For Fe5Co3Pt2 (P4/mmm), the biaxial strain in the (001) plane giving a volume per atom of 11.885 Å³ within 0.010 Å³ is located with PBEsol calculations in VASP 6.6.1. Runs exist for -3, -2, -1 and 0 % and for no other setting.

At 0 %, the first run yields 11.954 Å³. Because stretching a crystal usually gives it more volume, a value that is too high calls for -1 %. This gives 11.881 Å³. The result matches the target of 11.885 Å³ within tolerance, and no further runs are needed. Between the runs, interpolation gives about -0.95 % for exactly 11.885 Å³.